**A target transverse speed of sound among crystals of space group P2/m**

Question: which of 10 crystals of space group P2/m has a transverse speed of sound of 3.627 km/s, within 0.070 km/s? The transverse speed of sound is calculated with PET-OMat-S in UPET 0.3.1, one candidate at a time.

Earlier calculations already provide the mean nearest-neighbour distances of the candidates, shown here:

| candidate | mean nearest-neighbour distance (Å) |
|---|---|
| HfNb2VN4 | 2.174 |
| CoNiW2Si8 | 2.333 |
| AlCo3Cu | 2.460 |
| ZnCo3F8 | 2.054 |
| ZrHf2C2N | 2.296 |
| Ge4Te2SeS | 2.842 |
| Al8CoNi4Rh | 2.442 |
| Cr7W | 2.462 |
| WMo3 | 2.740 |
| Pb6Te2SeS3 | 3.076 |

The choice is guided by earlier results for crystals of space group P2/m: a larger mean nearest-neighbour distance has mostly come with a lower transverse speed of sound.

1. Al8CoNi4Rh comes first. Its transverse speed of sound is 4.024 km/s.
2. The result is too high. Next comes WMo3, whose mean nearest-neighbour distance is larger (2.740 Å). It gives 3.126 km/s.
3. A straight line through the two latest results reaches the target at a mean nearest-neighbour distance of about 2.574 Å. Next is Cr7W, the closest left at 2.462 Å, giving 3.583 km/s.

This crystal is the one the search was looking for.